### Which of the elemental crystals has the wanted product of resistivity and mean free path

Here are 9 elemental crystals. We want one whose product of resistivity and mean free path comes to 5.5 ×10⁻¹⁶ Ω m², within 0.2 ×10⁻¹⁶ Ω m². Candidates are calculated one after another with PBE+rVV10L in VASP. The following table shows the volume per atom of each candidate. These values come from earlier calculations.

```
candidate	structure	volume per atom (Å³)
Ag	hcp	17.5
Nb	bcc	18.2
Os	hcp	14.2
Ru	hcp	13.6
Y	hcp	32.3
Mg	hcp	22.8
Mo	bcc	15.7
W	bcc	16.1
Re	hcp	14.9
```

Earlier results for elemental crystals show a pattern. Those with a larger volume per atom mostly have a larger product of resistivity and mean free path. That helps steer the search. The first candidate is W. Its product of resistivity and mean free path comes out at 8.4 ×10⁻¹⁶ Ω m². The result is too high. The next pick is Os, with a smaller volume per atom of 14.2 Å³. It returns 5.6 ×10⁻¹⁶ Ω m². That makes this crystal the answer. It took two runs to find it.